Using UPET with PET-OMAD-S+D3(BJ), I searched for the pressure at which the lattice parameter c of Mo2TeSe2S (P3m1) comes to 12.31 Å, within 0.03 Å. Calculations were possible at 0, 2, 4, 6 and 8 GPa, and at no other settings.

The first calculation, at 0 GPa, gives 12.48 Å.

The value so far is too high. Since pressure usually shortens the lattice parameters, the next run goes to 2 GPa, which gives 12.30 Å. That meets the target of 12.31 Å within the tolerance. The search is finished.